# Crystals of space group I4_1md: selection by band gap

One of 10 crystals of space group I4_1md is to be found whose band gap is 1.243 eV, to within 0.050 eV. r2SCAN calculations in VASP treat one candidate at a time. Structures had been relaxed with PBEsol before these calculations. Already known for every candidate is its mean atomic mass:

| candidate | mean atomic mass (u) |
|---|---|
| SiCO4 | 17.3 |
| BaAlGe | 79.0 |
| Sb2TeS2 | 87.0 |
| LiVBr4 | 62.9 |
| LiVF4 | 22.3 |
| BaSiGe | 79.3 |
| TiRuO4 | 35.5 |
| As2TeS2 | 68.3 |
| LiVCl4 | 33.3 |
| TaP | 106.0 |

For crystals of space group I4_1md, a higher mean atomic mass has mostly gone with a smaller band gap in earlier results, and the choice follows this.

The search starts with SiCO4, which gives 5.772 eV. Too high, so next a crystal with a higher mean atomic mass: Sb2TeS2, at 87.0 u. It gives 1.237 eV. This matches the target of 1.243 eV, so this crystal is the one sought. The search ends after two runs.